Here I look among 14 crystals that contain aluminium for one with a minimum direct gap of 0.568 eV within 0.100 eV, calculating each candidate in turn with r2SCAN in VASP. The geometries come from a prior relaxation with PBE.

The table lists the mean atomic mass, which I already have for all candidates.

```
candidate           mean atomic mass (u)
LuAlBi2O6 (P4/mmm)                  71.6
AlGa2B2P5 (R3m)                     34.3
AlBSbAs (R3m)                       58.6
Y4Sc2AlInN8 (Pm)                    43.7
Al6PN5 (Cm)                         21.9
YAlO3 (R32)                         32.8
GaAl3As4 (P-43m)                    56.3
AlIn3Sb2P2 (Amm2)                   84.6
AlAgO2 (R-3m)                       41.7
LaAlO3 (I4/mcm)                     42.8
AlIn2As3 (P3m1)                     80.2
Al5InAs3P3 (Cm)                     47.3
ScAl2BiO6 (R3)                      40.4
LuAlGa2O6 (R3)                      43.7
```

Among crystals that contain aluminium, a higher mean atomic mass has mostly gone with a smaller minimum direct gap in earlier results, and this guides my choice.

I start with AlAgO2, whose minimum direct gap comes out as 3.380 eV.

Too high. I move to a higher mean atomic mass and choose AlIn2As3 (80.2 u), which gives 0.499 eV.

The result is within the tolerance, so this is the crystal I wanted.